# Biaxial strain in the (0001) plane needed for a chosen minimum direct gap in Si5SnC6 (P3m1)

Which biaxial strain in the (0001) plane brings the minimum direct gap of Si5SnC6 (P3m1) to 3.36 eV? We accept results within 0.03 eV. Each run is done with GPAW at the HSE06@PBE level. The geometries come from an earlier relaxation with PBE. The list of possible settings is fixed: -2.4, -1.2, 0, +1.2 and +2.4 %. Runs at other settings are not possible.

Run 1 is at 0 % and gives 3.54 eV. Too high so far. We do not yet know which way to move, so we test −2.4 %. This gives 3.07 eV. A straight line through the last two points hits the target near −0.9 %. Running at −1.2 %, the closest setting, gives 3.37 eV. This value is close enough to the target of 3.36 eV. The search took three runs.